### Tuning the longitudinal speed of sound of SrS (rock salt) through the pressure

To find the pressure that brings the longitudinal speed of sound of SrS (rock salt) to 5.382 km/s within 0.020 km/s, a series of PBEsol calculations was run in VASP. Calculations are, however, available only at 0, 1, 2, 3 and 4 GPa, so the answer must be drawn from these settings alone.

We begin at 0 GPa, which gives 5.168 km/s.

1 GPa is taken next, because the first run, made at the outermost setting, returned a value that was too low and so left only one direction open. The value at 1 GPa is 5.273 km/s.

On a linear estimate, the target should be met at approximately 2.0 GPa. The closest setting on offer is 2 GPa, and there the result is 5.369 km/s.

This agrees with the target of 5.382 km/s to within the tolerance, and the search ends after three runs.